I went looking among 9 crystals of the Cu3Au type for one with a linear thermal expansion coefficient at 300 K of 30 ×10⁻⁶/K (tolerance 1 ×10⁻⁶/K), running UPET with PET-OMAD-S on one candidate after another.

I already had the Debye temperature of every candidate from previous calculations, listed below.

```
candidate  elastic Debye temperature (K)
NaPb3                                130
Ni3Pb                                317
AuPt3                                187
Au3Rh                                175
SrBi3                                147
CuIr3                                343
Au3Pd                                183
TaIr3                                417
Pd3Pb                                257
```

From what we already know about crystals of the Cu3Au type, a smaller linear thermal expansion coefficient at 300 K usually comes with a higher Debye temperature. That guided the next pick. The first candidate was TaIr3. Its linear thermal expansion coefficient at 300 K is 6 ×10⁻⁶/K. Too low. Next I took SrBi3, whose Debye temperature is lower (147 K), and got 23 ×10⁻⁶/K. That was too low. I tried NaPb3 next, with a Debye temperature of 130 K, which is lower, and found 31 ×10⁻⁶/K. That makes this the crystal I was after, matching 30 ×10⁻⁶/K closely enough.